# Dependence of the band gap of GaBP2 (P3m1) on pressure

The aim was to find the pressure at which the band gap of GaBP2 (P3m1) reached 0.481 eV, within 0.007 eV. This was determined by calculations with r2SCAN+rVV10 in VASP. The calculations were restricted to 0, 1.5, 3 and 6 GPa, and no other settings were available.

The first run, at 0 GPa, gave 0.553 eV.

Because the opening run sat at an extreme of the range and its result exceeded the target, the search continued from the one side left open. Setting 3 GPa was tried next and yielded 0.485 eV. This met the target of 0.481 eV within the tolerance, and no further runs were made.